### Screening crystals that contain titanium by Drude plasma energy

Search among 13 crystals that contain titanium for a Drude plasma energy of 2.177 eV, within 0.100 eV. Each candidate is calculated separately with PBE, using VASP. For each candidate, the volume per atom is already available from previous calculations:

| candidate | structure | volume per atom (Å³) |
|---|---|---|
| TiAlP2 | P-4m2 | 21.5 |
| TiAlAs2 | P-4m2 | 24.3 |
| TiNbCr2N2 | P4mm | 10.8 |
| TiAl2W | P4/mmm | 15.8 |
| TiAl | P4/mmm | 16.2 |
| Hf3Ti | Imm2 | 21.2 |
| TiAl2Cu | Imm2 | 15.1 |
| TiAl2Mo | P4/mmm | 15.7 |
| TiNbB2 | P4/mmm | 11.9 |
| TiN | rock salt | 9.6 |
| TiAl2Co | R-3m | 14.6 |
| ZrTiB4 | Immm | 9.5 |
| TiPt3 | Cu3Au type | 15.4 |

Among crystals that contain titanium, a larger volume per atom has mostly gone with a lower Drude plasma energy in earlier results. The search uses this as a guide.

For TiAl2Cu, the first candidate, the calculated Drude plasma energy is 4.675 eV. The last result is too high, so the next candidate has a larger volume per atom: TiAlP2, with 21.5 Å³. It gives 2.433 eV. To lower the result, TiAlAs2 is taken next, with a larger volume per atom of 24.3 Å³. It gives 2.165 eV. This crystal meets the target 2.177 eV within the tolerance, so it is the one sought. The search ends after three runs.